Screening mean nearest-neighbour distances of crystals that contain cobalt

Search among 10 crystals that contain cobalt for one with a mean nearest-neighbour distance of 2.456 Å, with a tolerance of 0.020 Å. The mean nearest-neighbour distance of each candidate is calculated in turn, with r2SCAN in the unnamed code. The mean atomic mass of each candidate is already known and is listed below.

| candidate | structure | mean atomic mass (u) |
|---|---|---|
| CoNiPt2 | P4/mmm | 126.95 |
| Ti2CoCu | P4/mmm | 54.55 |
| CoAs | NiAs type | 66.93 |
| Mn2FeCo2Ni2Cu | P4mm | 58.06 |
| CaCo2O4 | Pnma | 31.71 |
| Co4W | I4/m | 83.91 |
| V2CoNi2Si4 | P3m1 | 43.39 |
| BaLaCo2O6 | P4/mmm | 49.01 |
| Co3PtSi8 | C2/m | 49.71 |
| CsCoCl3 | P6_3/mmc | 59.64 |

Previous data on crystals that contain cobalt link a higher mean atomic mass to a larger mean nearest-neighbour distance in most cases, and that steers which candidate comes next.

For Co3PtSi8, the first candidate, the calculated mean nearest-neighbour distance is 2.300 Å. Below target, so the next pick is CoAs, whose mean atomic mass, 66.93 u, is higher. Result: 2.389 Å. The linear estimate from the last two results is a mean atomic mass of about 79.89 u. Of the crystals left, Co4W, at 83.91 u, is nearest, and it gives 2.442 Å. Close enough to 2.456 Å. This crystal is the one, found after three runs.